The search covers 8 crystals of space group P4/mmm that contain nickel, with the goal of a density of states near the Fermi level of 1.00 states/eV per atom to within 0.02 states/eV per atom. Candidates are calculated one by one with WC as implemented in GPAW 26.7.0. All structures had first been relaxed using PBE, and these calculations start from the relaxed geometries. The following table gives the known mean atomic mass of every candidate.

| candidate | mean atomic mass (u) |
|---|---|
| Mn2CoNi | 57 |
| MnNi2Mo | 67 |
| MnFe2Ni3 | 57 |
| ZnAlNi6C2 | 47 |
| FeNi | 57 |
| AlCdNi6C2 | 52 |
| Mn2FeNi | 56 |
| Fe2CoNi | 57 |

Earlier results for crystals of space group P4/mmm that contain nickel show that those with a higher mean atomic mass mostly have a higher density of states near the Fermi level. This guides the choice of candidates.

1. The first candidate is MnFe2Ni3, whose density of states near the Fermi level comes out as 1.08 states/eV per atom.
2. This is too high, so the next candidate should have a lower mean atomic mass: Mn2FeNi, with 56 u. It gives 0.99 states/eV per atom.

That result is within the tolerance, so this is the crystal that was sought.